### A search through films that contain indium for a given electron affinity

This search aims to find which of 12 films that contain indium reaches an electron affinity of 3.970 eV, to within 0.040 eV. The calculations use PBEsol in the unnamed code, one crystal after another.

Each candidate's band gap has been calculated before, and those values are collected below.

| candidate | crystal structure | film | band gap (eV) |
|---|---|---|---|
| GaIn2Sb3(11-20) | P3m1 | 4.5 Å | 1.03 |
| In2SbAs(11-20) | R3m | 11.2 Å | 0.55 |
| Al2GaInSbAs3(010) | Cm | 4.2 Å | 1.56 |
| GaIn2As3(11-20) | P3m1 | 6.3 Å | 0.34 |
| InHgPSe(11-20) | R3m | 12.6 Å | 0.67 |
| Al3In3SbAs3P2(10-10) | P31m | 18.6 Å | 0.98 |
| GaInP2(11-20) | P3m1 | 4.0 Å | 1.85 |
| Sc2AlInN4(11-20) | R-3m | 4.7 Å | 0.42 |
| GaInAs2(11-20) | R3m | 6.2 Å | 0.28 |
| AlIn4Sb2P3(010) | R3m | 6.4 Å | 0.38 |
| ScGa2InN4(11-20) | P3m1 | 8.4 Å | 1.32 |
| Ga2In3As2P3(11-20) | R3m | 6.1 Å | 0.40 |

Among films that contain indium, the band gap and the electron affinity tend to move in opposite directions in earlier results, so a larger band gap points to a smaller electron affinity. This helps decide where to look.

For Al2GaInSbAs3(010), the first crystal tried, the result is 3.728 eV. That is too low, so the next candidate should have a smaller band gap: ScGa2InN4(11-20), with 1.32 eV. It gives 3.615 eV. Contrary to the rule of thumb, ScGa2InN4(11-20) lands further from the target, a reminder that the band gap does not tell the whole story. The search continues from here. Being too low, the result points towards a smaller band gap, so Al3In3SbAs3P2(10-10) is tried next. Its band gap is 0.98 eV, and it yields 3.957 eV. That falls inside the tolerance, so this is the crystal the search set out to find.